Which of the crystals of space group R-3m that contain tin has the elastic constant C33 we are after?

In this exercise, we search 13 crystals of space group R-3m that contain tin for one with an elastic constant C33 of 236.00 GPa, to within 8.00 GPa. Each candidate is calculated separately with SevenNet-l3i5 in SevenNet.

We start from the formation energy of each candidate, which earlier calculations provide. The values are collected below.

| candidate | formation energy (eV/atom) |
|---|---|
| GeSnS2 | −0.3009 |
| ZnSnTe2 | −0.2030 |
| Li4Mg2SnPb | −0.2854 |
| Li4In2SnPb | −0.3037 |
| Sn5Te2S3 | −0.3478 |
| Ti4Cr2AlSn | −0.2135 |
| Ni6HgSn | 0.0433 |
| Sn2SeS3 | −0.3584 |
| Co3Cu3Sn2 | 0.0594 |
| Ni3Cu3Sn2 | −0.0844 |
| TiSnO2 | −2.0602 |
| Hf2Sn3O10 | −2.2133 |
| Sn2CO | 0.2739 |

To choose the next candidate, we use a trend seen in earlier results for crystals of space group R-3m that contain tin: those with a higher formation energy mostly have a higher elastic constant C33.

First we calculate Li4In2SnPb and obtain 46.23 GPa. That is too low, so the next candidate should have a higher formation energy: Co3Cu3Sn2, with 0.0594 eV/atom. It gives 273.95 GPa. A linear estimate gives a formation energy of about −0.0011 eV/atom for the target. The nearest remaining candidate is Ni6HgSn (0.0433 eV/atom), which gives 235.77 GPa. This is within the tolerance, so this crystal is the one we were looking for.